**Finding the biaxial strain in the (10-10) plane that gives SiC (P3m1) a target density**

For SiC (P3m1), the biaxial strain in the (10-10) plane is varied until the density comes to 3.185 g/cm³ within 0.010 g/cm³. Runs use DFTB+ with non-SCC DFTB. Calculations can be run at -1, 0, +1 and +2 % and at no other settings.

The search starts at 0 % with a result of 3.157 g/cm³.
So far the value is too low. Given that stretching a crystal usually lowers its density, -1 % is run next and produces 3.211 g/cm³.
The results for -1 % and 0 % bracket 3.185 g/cm³, and no setting lies between them. Both miss the tolerance. -1 % is the closer, at 3.211 g/cm³. A straight line through the two results crosses the target at about -0.5 %.